## Search over biaxial strain in the (001) plane for the volume per atom of Ni2CuAg3Sn2 (Pm)

Target: volume per atom of Ni2CuAg3Sn2 (Pm) at 15.60 Å³ ± 0.02 Å³. Variable: biaxial strain in the (001) plane. Method PBEsol, program VASP 6.6.1. Runs are available only at -2, -1, 0, +1 and +2 %.

Initial setting 0 %, result 15.50 Å³.

+1 % was chosen next because stretching a crystal usually gives it more volume and the value so far is too low. It gives 15.61 Å³.

The result is close enough to 15.60 Å³. Search ends.